Determination of the biaxial strain in the (001) plane at which HfC (rock salt) attains a target strain normal to the plane

For HfC (rock salt), the biaxial strain in the (001) plane giving a strain normal to the plane of 0.184 %, with a tolerance of 0.040 %, was searched for. The calculations were carried out at the PBEsol level using GPAW. Calculations can be performed only at the following settings: -1, -0.5, +0.5 and +1 %.

The search was started at -1 %. The result was 0.396 %. So far the result is too high. It is known that a crystal that is stretched in a plane usually gets thinner across it. Accordingly, +0.5 % is chosen as the next setting, and -0.195 % is obtained. Drawing a straight line through the last two points yields about -0.46 % for the target. The next run was therefore performed at -0.5 %, giving 0.197 %. The target of 0.184 % is thus met within the tolerance, and the search is ended after three runs.